**Search for the thickness of a film with (10-10) faces at which Li2ZrF6 (P-31m) reaches a target electron affinity**

Sought: the thickness of a film with (10-10) faces at which Li2ZrF6 (P-31m) has an electron affinity of 2.030 eV, within 0.007 eV. Calculated with PBEsol in Quantum ESPRESSO 7.5. Calculations can be run at 4.3, 8.6, 12.9 and 17.2 Å only.

The search starts at 4.3 Å, with a result of 1.852 eV. The result of the first run, made at an end of the range, is too low. Only settings on one side are left, and 8.6 Å comes next, giving 1.962 eV.

Right direction, too short a step. The next run, at 17.2 Å, gives 2.033 eV. That is close enough to the target, so the search stops here.